Which of 15 crystals that contain cerium reaches an elastic constant C12 of 27.86 GPa, to within 5.00 GPa? Candidates are calculated in turn with MACE-MPA-0 in MACE.

Earlier calculations give the mean nearest-neighbour distance of each candidate, listed in the table below.

\begin{tabular}{lr}
\hline
candidate & mean nearest-neighbour distance (Å) \\
\hline
CeCuAgGe2 (I-4m2) & 2.67 \\
CeAsO4 (I4\_1/a) & 1.86 \\
Ce2AlRuO6 (P4/mmm) & 2.05 \\
CeY2H9 (P-3m1) & 2.22 \\
Ce2AlBiO6 (P4/mmm) & 2.13 \\
BaNaCePO6 (F-43m) & 2.02 \\
Ba2CeSnO6 (P4/mmm) & 2.30 \\
CeTi2Sn2Sb (P4mm) & 2.97 \\
Ce2AsP (R-3m) & 2.92 \\
CePdSn (half-Heusler) & 2.93 \\
CeYIr6B4 (P6/mmm) & 2.35 \\
CeB6 (Pm-3m) & 1.83 \\
CeB5C (P4mm) & 1.80 \\
LaCeTeO2 (I4mm) & 2.60 \\
CeTi2Si2Sb (P4mm) & 2.74 \\
\hline
\end{tabular}

The choice is guided by earlier results for crystals that contain cerium: in these, a larger mean nearest-neighbour distance mostly comes with a lower elastic constant C12. For CeAsO4, the first candidate, the result is 102.73 GPa. A value that is too high calls for a larger mean nearest-neighbour distance, so LaCeTeO2, whose mean nearest-neighbour distance is 2.60 Å, is calculated next, giving 30.55 GPa. This is the crystal that matches 27.86 GPa, found after two runs.